Sought: the pressure at which the lattice parameter a of CaHfO3 (cubic perovskite) reaches 4.0045 Å, within 0.0040 Å. This is answered by calculations with PBEsol in GPAW 26.7.0. No settings other than 0, 3, 6, 9 and 12 GPa are available for runs.

A first run at 0 GPa gives 4.0827 Å.

So far the result is too high. It is known that pressure usually shortens the lattice parameters. The next setting was therefore 6 GPa, which gave 4.0398 Å.

The last two runs, joined by a straight line, point to about 10.9 GPa. At 12 GPa, the nearest available, 4.0023 Å is obtained.

The target is reached within the tolerance, and the search is stopped.

The table below lists the runs described above, in the sequence in which they were performed.

\begin{tabular}{lr}
\hline
pressure (GPa) & a (Å) \\
\hline
0 & 4.0827 \\
6 & 4.0398 \\
12 & 4.0023 \\
\hline
\end{tabular}